# Finding the isotropic strain at which Hf (hcp) reaches a given shortest interatomic distance

In this exercise we look for the isotropic strain at which Hf (hcp) has a shortest interatomic distance of 3.162 Å, within 0.006 Å. The calculations are done with PBEsol in the unnamed plane-wave code. In this exercise the calculations can be carried out only at the settings -3, -2.5, -1.5, -1, 0, +0.5, +1, +1.5, +2, +2.5 and +3 %, so the answer must be chosen from among these values.

At 0 %, the starting point, the result is 3.096 Å. At this stage the value is too low. It is known that stretching the lattice lengthens the bonds, and so the setting +2.5 % should bring the value closer to the target. The run gives 3.173 Å. A linear estimate from the last two points puts the target at roughly +2.14 %, so the next run is at +2 %, the nearest setting we can use. It yields 3.158 Å. The result is within the tolerance of the target, so we stop here, having made three runs.